Using PBEsol in the unnamed plane-wave code, we searched for the uniaxial strain along z at which KTaO3 (cubic perovskite) has a pressure of 5.57 GPa, within 0.30 GPa. Only -3, -2.4, -1.8, -1.2 and -0.6 % are available as settings for the runs.

The run at -1.8 % gives 3.97 GPa. It is known that stretching a crystal lowers the pressure in it. The result so far was too low, so the next setting was -3 %. This gave 7.00 GPa. A straight line through the last two runs reaches the target at about -2.43 %. The nearest available setting is -2.4 %, which gives 5.45 GPa. The target was 5.57 GPa, and this result is within the tolerance. The search ended after three runs.